Matching a set minimum optical phonon frequency within a group of crystals of space group P3m1

We search 11 crystals of space group P3m1 for a minimum optical phonon frequency of 31.36 cm⁻¹, within 2.00 cm⁻¹. Each candidate needs its own calculation. These use PBE+D3(BJ) in VASP. For each candidate, the bulk modulus is already known from previous calculations. The table collects them.

\begin{tabular}{lr}
\hline
candidate & bulk modulus (GPa) \\
\hline
Hf2Se3S & 37.79 \\
Ga2TeSe & 29.16 \\
Mg3Te2Se & 40.64 \\
BeCdSeS & 62.67 \\
TiPtS4 & 43.82 \\
GaIn3S4 & 30.54 \\
Al2SbAs & 61.32 \\
PtTeSe & 75.58 \\
Be2AsI & 37.86 \\
Cd2BrCl3 & 21.12 \\
Al4SeS3 & 33.90 \\
\hline
\end{tabular}

Earlier results for crystals of space group P3m1 show a trend. Those with a higher bulk modulus mostly have a higher minimum optical phonon frequency. We use this to choose the next candidate. The first candidate is GaIn3S4. Its minimum optical phonon frequency comes out as 23.28 cm⁻¹. We are below the target. Next is Al4SeS3, with a higher bulk modulus of 33.90 GPa. Its result is 26.19 cm⁻¹. A linear estimate from the last two results points to a bulk modulus near 39.87 GPa. The closest remaining candidate is Mg3Te2Se (40.64 GPa). The result is 31.03 cm⁻¹. The result is close enough to the target. This crystal is the answer.